## The band gap of crystals that contain calcium: locating a chosen value

Here 13 crystals that contain calcium are searched for a band gap of 2.628 eV, within 0.100 eV, with one candidate at a time calculated by PBE in Quantum ESPRESSO 7.5. Earlier calculations provide the volume per atom for every candidate, as collected in the following table.

| candidate | structure | volume per atom (Å³) |
|---|---|---|
| CaOsSe3 | I4/mcm | 22.76 |
| RbCa4AsO3 | P-6m2 | 24.97 |
| SrCaO2 | P4/mmm | 15.92 |
| CsCaYTe3 | Cmcm | 42.17 |
| CaCu2Ge2 | I4/mmm | 17.75 |
| CaHfO2F2 | R3m | 12.55 |
| CaCuP | P6_3/mmc | 18.61 |
| SrCaMo2O8 | I-4 | 14.25 |
| BaCaNb2O6 | P4mm | 13.67 |
| CaPtF6 | R-3 | 16.32 |
| CaZr2SnO6 | P4/mmm | 14.36 |
| CaFeCoSb2 | I-4m2 | 20.67 |
| Ba3CaTi4O12 | Im-3m | 12.73 |

The choice is guided by earlier results for crystals that contain calcium: in these, a larger volume per atom mostly comes with a smaller band gap.

To begin with, SrCaMo2O8 is calculated and yields 3.548 eV. That is too high, so a crystal with a larger volume per atom comes next: CaCuP, whose volume per atom is 18.61 Å³. It gives 0.000 eV. Taking a straight line through the last two results, a volume per atom of about 15.38 Å³ should meet the target. This makes SrCaO2, at 15.92 Å³, the next choice, and it gives 3.372 eV. By a linear estimate from the last two results, the target corresponds to a volume per atom of about 16.51 Å³. The closest remaining candidate, CaPtF6 at 16.32 Å³, gives 2.539 eV. Since this is within the tolerance of the target value, this crystal is the one that was looked for, found after four runs.